For Ta4CoRuMo2 (R-3m), we search for the biaxial strain in the (0001) plane that gives a volume per atom of 15.9 Å³ within 0.1 Å³. The calculations use PBEsol in VASP 6.6.1. Only the settings -2, -1, 0, +1 and +2 % are open to calculation.

We start at 0 % and obtain 15.5 Å³. So far the result is too low, and stretching a crystal usually gives it more volume. The search therefore continues with +1 % and obtains 15.7 Å³. A straight line through the two latest results crosses the target near +2.0 %. We therefore calculate at +2 %, the nearest setting, and get 15.9 Å³. The result meets the target within the tolerance, and the search stops after three runs.